Which of the crystals of three elements reaches the wanted band gap

This workflow searches 13 crystals of three elements for one whose band gap equals 2.42 eV to within 0.10 eV, calculating candidates one after another with r2SCAN+rVV10 in VASP 6.6.1. The structures used here were relaxed beforehand with r2SCAN, a separate method from the one used for the properties.

For all candidates the mean atomic mass is known in advance, as the following table shows.

```
candidate	structure	mean atomic mass (u)
Al2CO	P-6m2	20.5
Zr4Hf3N7	C2/m	71.3
CaMg5Se6	Cm	53.0
GaInAs2	R-3m	83.6
LuGa3Te4	I422	111.8
W3Si5Ge	Cm	85.0
AsNO	Cc	35.0
Rb2SnBr6	Fm-3m	85.5
Ca4InBi	P4mm	80.7
Sn4PbSe5	I4/mmm	107.7
CuAgBr2	P4/mmm	82.8
HfSnS4	I-4	70.9
MgCd3O4	Cmc2_1	53.2
```

Earlier results for crystals of three elements indicate that a higher mean atomic mass mostly goes with a smaller band gap, and the workflow uses this to choose among the candidates.

For MgCd3O4, the first crystal calculated, the band gap is 0.81 eV. With the last result too low, Al2CO is chosen next for its lower mean atomic mass of 20.5 u. Its calculation gives 2.42 eV. Since the result lies within the tolerance around the target of 2.42 eV, this crystal is the one sought, and the search is complete.